**TiMoSi3Ge (C2): the biaxial strain in the (001) plane that gives a chosen density**

For TiMoSi3Ge (C2), the biaxial strain in the (001) plane is sought at which the density equals 5.97 g/cm³ to within 0.01 g/cm³. The runs use PBEsol in VASP 6.6.1. Calculations can be done at -2.25, -1.5, -0.75 and 0 % and at no other setting.

A first calculation at -2.25 % yields 6.17 g/cm³. It is known that stretching a crystal usually lowers its density. With the current value too high, the search continues at -0.75 %, which yields 6.04 g/cm³.

By a linear estimate from the last two runs, the target lies at about +0.06 %. The next run is at 0 %, the nearest available setting, and gives 5.97 g/cm³. This agrees with 5.97 g/cm³ to within the tolerance, and the search is complete.

The following table gives each of these runs in order of execution.

| strain (%) | density (g/cm³) |
|---|---|
| -2.25 | 6.17 |
| -0.75 | 6.04 |
| 0 | 5.97 |